I looked for the biaxial strain in the (0001) plane at which AlGaB2N4 (P3m1) has an effective electron mass of 0.65 mₑ, within 0.01 mₑ. The runs used PBEsol in VASP 6.6.1. Keep in mind that the settings are limited to -1.5, -0.75, 0, +0.75 and +1.5 %.

First I tried 0 %. The result was 0.71 mₑ. That is too high. One run doesn't tell which way to go, so I ran a second one at +1.5 %. It gave 0.65 mₑ. This lies within the tolerance of the target. The search took two runs.